**Finding the biaxial strain in the (001) plane that gives SrSbSe2F (P4/nmm) its target density**

The question for SrSbSe2F (P4/nmm) is at which biaxial strain in the (001) plane its density reaches 5.52 g/cm³, within 0.01 g/cm³. We answer it with SevenNet-l3i5+D3(BJ) calculations in SevenNet 0.13.0. Keep in mind that the calculations can only be done at -2.4, -1.2, 0, +1.2 and +2.4 %.

Our first run is at −2.4 %. It comes out at 5.56 g/cm³. So far the result is too high. We know that stretching a crystal usually lowers its density, so that points to −1.2 % as the next setting. It gives 5.49 g/cm³. Bottom line: no available setting meets the tolerance. The results for neighbours −2.4 % and −1.2 % sit on either side of 5.52 g/cm³. The nearer one is −1.2 %, at 5.49 g/cm³, and a straight-line fit between the two reaches the target at about −1.7 %.